At which pressure does the elastic constant C44 of Ru (hcp) come to 182.2 GPa, within 0.4 GPa? This is found out here by a series of calculations with PET-OMAD-S, carried out in UPET 0.3.1. Calculations can be run only at the following settings: 0, 1.5, 3 and 4.5 GPa.

A value of 173.6 GPa is found in the first run, which is made at 0 GPa. The search was started at an extreme setting, and the result came out too low. Only one direction is left open. With 1.5 GPa, the next run yields 176.6 GPa.

By a linear estimate through the last two points, about 4.3 GPa would be needed. The run is therefore made at 4.5 GPa, the nearest available setting, and gives 182.3 GPa. This is within the tolerance, so the search is complete.